### Searching crystals of space group Pmn2_1 for a target Debye temperature

This search targets a Debye temperature of 519.5 K (within 9.0 K) among 9 crystals of space group Pmn2_1. I calculate candidates one by one with r2SCAN in the unnamed plane-wave code.

The table gives the mean nearest-neighbour distance of every candidate, as obtained in earlier calculations.

```
candidate  mean nearest-neighbour distance (Å)
YSc3O6                                    2.12
SiGe7                                     2.43
GaAlN2                                    1.90
In2AsP                                    2.58
YScO3                                     2.17
RuTeSe                                    2.52
OsTeSe                                    2.52
TiVO4                                     1.86
ZrTiN                                     2.14
```

For crystals of space group Pmn2_1, earlier results indicate that the Debye temperature is mostly lower where the mean nearest-neighbour distance is larger. This guides my choice.

I start with RuTeSe, whose Debye temperature comes out as 374.9 K. The result falls short of the target. I therefore choose YScO3, whose mean nearest-neighbour distance is smaller at 2.17 Å, and obtain 510.8 K. The value agrees with 519.5 K within the tolerance, so this crystal is the answer to the search.